# Picking one of the crystals that contain titanium by its formation energy

We search 9 crystals that contain titanium for a formation energy of −2.5650 eV/atom, allowing a deviation of 0.0900 eV/atom. The calculations, one candidate at a time, use PBE in Quantum ESPRESSO 7.5. The following table shows the mean nearest-neighbour distance for each candidate, as obtained in earlier calculations.

| candidate | mean nearest-neighbour distance (Å) |
|---|---|
| Ca2TiMoO6 (Fm-3m) | 2.1200 |
| Ba2TiSnO6 (P4/mmm) | 2.1833 |
| TiAlNi6 (P4/mmm) | 2.5240 |
| Ti4PdSi (P-6m2) | 2.5535 |
| TiTaAlC (R3m) | 2.3236 |
| TiVWN3 (Amm2) | 2.1210 |
| Ti2TaCo3Ge3 (Amm2) | 2.4654 |
| Hf3TiS8 (P-4m2) | 2.5058 |
| La2YTi3O9 (P-3m1) | 2.1184 |

For crystals that contain titanium, earlier results suggest that a larger mean nearest-neighbour distance mostly goes with a higher formation energy. This trend helps us decide which candidate to try next. We start with Ti4PdSi, whose formation energy comes out as −0.4768 eV/atom. Too high. A crystal with a smaller mean nearest-neighbour distance should bring us closer, so we try Ba2TiSnO6 with 2.1833 Å, which gives −2.6089 eV/atom. This crystal is therefore the one we were looking for, and the search ends here.